Question: which of 12 crystals of 5 elements reaches a formation energy of -1.9045 eV/atom, within 0.0800 eV/atom? I compute candidates one by one using SevenNet-l3i5 in SevenNet.

For each candidate, the mean nearest-neighbour distance is already known from earlier calculations:

| candidate | mean nearest-neighbour distance (Å) |
|---|---|
| ScZr3Hf4Si4Ge4 (Cm) | 2.6465 |
| Mg2Sc2AlGaO8 (Pm) | 1.9612 |
| Hf2Si4SnPbO16 (Imm2) | 1.8487 |
| Sc2Zn2AlInO8 (Cm) | 1.9985 |
| YScGaInN4 (R-3m) | 2.2855 |
| LiTaNbAgO6 (R3) | 1.9944 |
| ScInSiGeO7 (P1) | 1.7682 |
| KCaZrBiO6 (F-43m) | 2.2664 |
| SrLi2TaNbO7 (Cmcm) | 2.0521 |
| RbSrCO3F (P-6m2) | 1.8667 |
| BaSrHfTiO6 (Pmm2) | 2.1327 |
| SrCaSnPbO6 (I-4) | 2.1850 |

Earlier results for crystals of 5 elements show that those with a larger mean nearest-neighbour distance mostly have a higher formation energy. I use this to guide the choice. I start with Sc2Zn2AlInO8, which gives -2.3380 eV/atom. The result is below the target. Next is BaSrHfTiO6, whose mean nearest-neighbour distance is larger at 2.1327 Å. It gives -3.2375 eV/atom. The result of BaSrHfTiO6 moved away from the target, against the rule of thumb, so the mean nearest-neighbour distance is not all that counts. Since the value falls short, I move to a larger mean nearest-neighbour distance and choose ScZr3Hf4Si4Ge4 (2.6465 Å). The result is -0.7931 eV/atom. Too high. I pick YScGaInN4, with a smaller mean nearest-neighbour distance of 2.2855 Å, and get -0.7993 eV/atom. The result is above the target. Next is SrCaSnPbO6, whose mean nearest-neighbour distance is smaller at 2.1850 Å. It gives -1.9214 eV/atom. That puts it within the tolerance of the target, so this is the crystal sought, found after five runs.